The aim is to find the biaxial strain in the (111) plane at which the strain normal to the plane of ZnS (zinc blende) reaches 1.2 %, to within 0.1 %. This is determined from calculations with Stillinger-Weber in LAMMPS. Runs can be carried out at -1, -0.5, +0.5 and +1 %, and nowhere in between.

A first run at +1 % yields −1.1 %. At this stage the result is too low. It is known that a crystal that is stretched in a plane usually gets thinner across it, so the search moved to +0.5 %, which gave −0.6 %. On a linear estimate from the two latest runs, the target lies near −1.30 %. The nearest setting is −1 %, giving 1.2 %. The result is within the tolerance, and no further runs are needed.